For CoCuAu (P3m1), the pressure giving a lattice parameter a of 2.680 Å, within 0.002 Å, is located through PBEsol calculations in SIESTA 5.4.2. Calculations can be set up at 0, 2.5, 5, 7.5 and 10 GPa and at no other settings.

At 0 GPa, the result is 2.700 Å. Pressure usually shortens the lattice parameters. As the value is too high, 5 GPa is the next setting to try. It gives 2.680 Å. The target is met within the tolerance, which ends the search.